# Crystals that contain indium screened for effective electron mass

The search looks among 14 crystals that contain indium for one with an effective electron mass of 0.31 mₑ ± 0.01 mₑ. Candidates are calculated one by one with r2SCAN+rVV10 in VASP 6.6.1.

Earlier calculations already provide the minimum direct gap for each candidate. These values are:

| candidate | structure | minimum direct gap (eV) |
|---|---|---|
| GaInS2 | P-3m1 | 1.499 |
| LiInO2 | R-3m | 3.174 |
| InCl | I4/mmm | 1.881 |
| ScInN2 | P4/mmm | 1.357 |
| YSc2InN4 | I4/mmm | 1.057 |
| In2Ge2O5 | P-3m1 | 0.605 |
| GaInN2 | R-3m | 1.183 |
| InB2N3 | Cmcm | 1.066 |
| LiInS2 | R-3m | 2.308 |
| InB5P3N3 | Amm2 | 0.689 |
| In2TeSe | P3m1 | 0.535 |
| InHO2 | Pmn2_1 | 2.573 |
| GaInS2 | P-6m2 | 1.502 |
| In8TeSe6S | P3m1 | 0.679 |

Earlier results for crystals that contain indium show that those with a larger minimum direct gap mostly have a larger effective electron mass. This guides the choice of candidates.

We start with InB2N3: 0.49 mₑ.

Too high. Next is In2TeSe, whose minimum direct gap is smaller at 0.535 eV. Result: 0.09 mₑ.

Linear estimate from the last two results: a minimum direct gap of about 0.827 eV. Nearest remaining candidate: InB5P3N3 (0.689 eV). Result: 0.17 mₑ.

Since the value is below the target, the next candidate has a larger minimum direct gap: YSc2InN4 at 1.057 eV, giving 0.35 mₑ.

After four runs, the search ends without a match. The results and the guiding rule place the required minimum direct gap between 0.689 eV and 1.057 eV, but no untried candidate falls in that interval. The nearest value came from YSc2InN4, with 0.35 mₑ.